Screening of films with (11-20) faces for a target ionisation energy

This section searches 11 films with (11-20) faces for an ionisation energy of 5.572 eV, within 0.100 eV. Calculations are done individually with VASP 6.6.1, using HSE06. Geometry relaxation had been carried out with PBEsol and was not repeated here. Values of band gap for each candidate, from earlier calculations, are listed below.

| candidate | crystal structure | film | band gap (eV) |
|---|---|---|---|
| Mg2Zn2TeSe3(11-20) | – | 8 Å, Te at the surface | 3.179 |
| AlH3(11-20) | R-3c | 8.8 Å | 3.267 |
| NaLi5P2(11-20) | P3m1 | 4.3 Å | 1.198 |
| GaCuTeS(11-20) | R3m | 4.0 Å | 2.592 |
| MgHg2SeS2(11-20) | P3m1 | 6.3 Å | 2.269 |
| Al2GaSb3(11-20) | P3m1 | 6.5 Å | 0.468 |
| SrCd2SbAs(11-20) | – | 9 Å, As at the surface | 1.065 |
| AlGaO3(11-20) | R3c | 9.8 Å | 3.937 |
| AlInAsP(11-20) | P3m1 | 8.2 Å | 2.346 |
| NaS(11-20) | P6_3/mmc | 6.7 Å | 2.440 |
| AlInSbP(11-20) | P3m1 | 8.5 Å | 2.006 |

The selection uses a trend from earlier results for films with (11-20) faces: where the band gap is larger, the ionisation energy is mostly higher.

Starting with AlInAsP(11-20), the result is 5.888 eV. The result exceeds the target. The next candidate has a smaller band gap: AlInSbP(11-20) (2.006 eV), which gives 5.528 eV. The result matches the target, which identifies this crystal as the one sought and ends the search.